**Crystals of space group Cm that contain selenium screened for static permittivity**

Among 12 crystals of space group Cm that contain selenium, one with a static permittivity of 7.85 (tolerance 0.20) is sought. Each candidate is calculated in turn at the PBEsol level in VASP. Values of band gap for each candidate, from earlier calculations, are listed below.

```
candidate      band gap (eV)
Mg2TeSe                  2.0
KPH2SeO3                 3.9
CuAg2Se2C3SN3            1.8
MgCdSeS                  1.5
Na2In2SeS3               1.4
BeCu2SiSeS3              1.2
NaLi2TaSe3S              2.7
CuAg2SeC3S2N3            1.9
Zn5SeS4                  1.8
CaCu2SiSeS3              1.4
Mg3ZnSe4                 2.0
Mg3Zn3Te2Se4             1.4
```

Among crystals of space group Cm that contain selenium, a larger band gap has mostly been found together with a lower static permittivity in earlier results. This trend is used to select candidates.

First run: NaLi2TaSe3S, with a static permittivity of 4.10. Too low. Moving to a smaller band gap, the next run is Zn5SeS4 (band gap 1.8 eV), with a result of 9.29. Since the value is above the target, Mg2TeSe is chosen next for its larger band gap of 2.0 eV. It yields 7.82. With this result the target of 7.85 is met. This is the crystal sought.